To identify which of 12 crystals that contain germanium reaches a minimum direct gap of 0.797 eV, within 0.090 eV, the candidates are calculated in turn with TPSS in VASP.

Values of the mean atomic mass are known for all candidates and are summarised below.

```json
[
  {"candidate": "Ag2GePbTe4", "structure": "Ama2", "mean atomic mass (u)": 125.75},
  {"candidate": "Ge3N4", "structure": "Fd-3m", "mean atomic mass (u)": 39.13},
  {"candidate": "KGeI3", "structure": "cubic perovskite", "mean atomic mass (u)": 98.49},
  {"candidate": "HfSi4GeN8", "structure": "R3m", "mean atomic mass (u)": 33.97},
  {"candidate": "ScTaGe2O6", "structure": "Amm2", "mean atomic mass (u)": 46.72},
  {"candidate": "SiGe3", "structure": "P-3m1", "mean atomic mass (u)": 61.49},
  {"candidate": "TlGeI3", "structure": "cubic perovskite", "mean atomic mass (u)": 131.54},
  {"candidate": "RbGeBr3", "structure": "cubic perovskite", "mean atomic mass (u)": 79.56},
  {"candidate": "SiGe", "structure": "zinc blende", "mean atomic mass (u)": 50.36},
  {"candidate": "GeO2", "structure": "Pbca", "mean atomic mass (u)": 34.88},
  {"candidate": "Si3Ge", "structure": "R3m", "mean atomic mass (u)": 39.22},
  {"candidate": "Si2GeSnO8", "structure": "Imm2", "mean atomic mass (u)": 31.29}
]
```

Among crystals that contain germanium, a smaller minimum direct gap is mostly seen where the mean atomic mass is higher, according to earlier results. This guides the selection. The search starts with KGeI3, giving 0.563 eV. As the value is too low, RbGeBr3 is calculated next, its mean atomic mass being lower at 79.56 u. The result is 0.754 eV. This crystal matches the target of 0.797 eV, and the search is stopped.